Which of 8 crystals of space group I4/mmm reaches a bulk modulus of 174.50 GPa, within 2.00 GPa? To answer this, the bulk modulus is calculated with HSE06 in the unnamed code, one candidate after another.

Earlier calculations have already provided the formation energy for every candidate, and these values are collected below.

```
candidate  formation energy (eV/atom)
NbAl5Pt2                        -0.75
InNi3                           -0.02
Tl4Bi3Sb                         0.04
NbPt2                           -0.85
TiCo2Si2                        -0.46
V2In                            -0.04
V2Al                            -0.28
V2Ga                            -0.29
```

The choice of candidates is guided by earlier results for crystals of space group I4/mmm, in which the bulk modulus is mostly lower where the formation energy is higher. For the first candidate, NbPt2, the result is 263.06 GPa. With the value too high, the next choice is TiCo2Si2, which has a higher formation energy of -0.46 eV/atom and gives 205.39 GPa. The last two results, joined by a straight line, point to a formation energy of about -0.25 eV/atom. The search therefore continues with V2Al, whose formation energy of -0.28 eV/atom is the closest among those left, and obtains 166.25 GPa. From a straight line through the last two results, the target should correspond to a formation energy of roughly -0.32 eV/atom, and the nearest remaining candidate, V2Ga with -0.29 eV/atom, gives 174.64 GPa. This crystal is therefore the one that was sought, and the search ends here.